**Target maximum zone-centre phonon frequency without LO shift for Bi2Te3 (single layer): search over biaxial strain in its plane**

For Bi2Te3 (single layer), the biaxial strain in its plane giving a maximum zone-centre phonon frequency without LO shift of 149.8 cm⁻¹ within 0.5 cm⁻¹ is located by calculations with PET-OMat-S+D3(BJ) in UPET. Runs can be performed at -1, -0.5, 0, +0.5 and +1 %, and at no other setting.

Starting at 0 %, the calculation returns 147.5 cm⁻¹. Being too low, and with the direction not yet known from one run, the result calls for a second run at -0.5 %. This gives 149.9 cm⁻¹. This is within the tolerance, and the search was stopped after two runs.